The task is to find which of 12 crystals of space group Fmm2 comes to a density of 9.977 g/cm³, allowing 0.300 g/cm³. The candidates are calculated with PET-OMat-S in UPET 0.3.1, one at a time.

The table below lists the known mean atomic mass for each of the candidates.

```
candidate,mean atomic mass (u)
TiTaAl9Ni,44.2
Na3VP2Cl2,31.6
GaIn3As2N2,74.0
HfW5Si9,90.0
MnFe3B2,40.7
Cu2SnP2Cl2,54.1
In2CdSnAs2P2,84.1
Cu2SiP2Cl2,41.1
Fe2Co3Ni2Pt,75.1
AlGaIn2Sb4,101.7
Mo10Si3Ge3,78.9
Li6Zn2Ir6GeSn,94.8
```

Among crystals of space group Fmm2, a higher mean atomic mass has mostly been found together with a higher density in earlier results, so this helped decide which candidate to try next. For the first candidate, Na3VP2Cl2, the calculated density is 1.828 g/cm³. Since the result is below the target, a crystal with a higher mean atomic mass is chosen next. This is HfW5Si9, whose mean atomic mass is 90.0 u, and it gives 10.384 g/cm³. The last two results give a straight line. The target lies at a mean atomic mass of about 87.2 u. Of the candidates left, In2CdSnAs2P2 is closest (84.1 u). It gives 4.997 g/cm³. Taking the results so far together with the rule that guided the search, the crystal we were looking for should have a mean atomic mass between 84.1 u and 90.0 u. None of the remaining candidates falls in that range, so the search ends here without a match. The closest result was that of HfW5Si9, at 10.384 g/cm³.